Using MACE 0.3.16 with MACE-MPA-0, we search for the share of In replaced by Ga giving AlIn3O6 (R3) a volume per atom of 11.0 Å³, within 0.1 Å³. We can run at 0, 33.3, 66.7 and 100 % only.

First, at 100 %: 9.6 Å³. Because the first run already sat at one end of the range and came out too low, the search can only move to one side. With 33.3 %, the result is 11.0 Å³. Since this falls within the tolerance, no further run is needed.